### Determination of the strain along [100] under uniaxial stress at which Na2NiO2 (Immm) attains a prescribed minimum direct gap

Runs at different values of the strain along [100] under uniaxial stress were performed with r2SCAN in the unnamed plane-wave code in order to bring the minimum direct gap of Na2NiO2 (Immm) to 1.678 eV, within 0.006 eV. Only the settings 0, +1, +2 and +3 % could be sampled in the runs.

The initial run is performed at 0 % and gives 1.730 eV.

With the first run placed at the extreme setting and its value too high, all remaining candidates lay on one side. Of these, +2 % was calculated next and yielded 1.681 eV.

The target value, 1.678 eV, is thus reached within the tolerance, and the search was stopped.